To find which of 11 crystals that contain lutetium reaches a volume per atom of 18.3 Å³ within 0.4 Å³, calculations with PBEsol in the unnamed plane-wave code are made candidate by candidate.

The table below lists the mean atomic mass, already known, for each candidate.

```
candidate,structure,mean atomic mass (u)
Lu2MgH6,P-3m1,42
LuCrAsO,P4/nmm,79
LuAlO3,P6_3/mmc,50
LuSe,rock salt,127
YLuO3,cubic perovskite,62
Lu2N,Fd-3m,121
LuNi2B2C,I4/mmm,54
LuN,zinc blende,94
LuCl3,R-3c,70
LuZn2,Imma,102
LuAl3,Cu3Au type,64
```

Among crystals that contain lutetium, a higher mean atomic mass has mostly gone with a larger volume per atom in earlier results, and this guides the search.

The search starts with YLuO3, which gives 15.1 Å³.

Next, because the value is too low, comes LuCrAsO, whose mean atomic mass of 79 u is higher. Its result is 15.0 Å³.

For LuCrAsO, the result moved away from the target, against the rule of thumb, so the mean atomic mass is evidently not all that counts. The search goes on. Since the result is too low, the next candidate has a higher mean atomic mass. This is LuN, at 94 u, and it gives 16.3 Å³.

Linear estimation from the last two results suggests a mean atomic mass of about 117 u. Nearest among those left is Lu2N, with 121 u, which gives 18.0 Å³.

The crystal thus meets the target within the tolerance, and the search ended.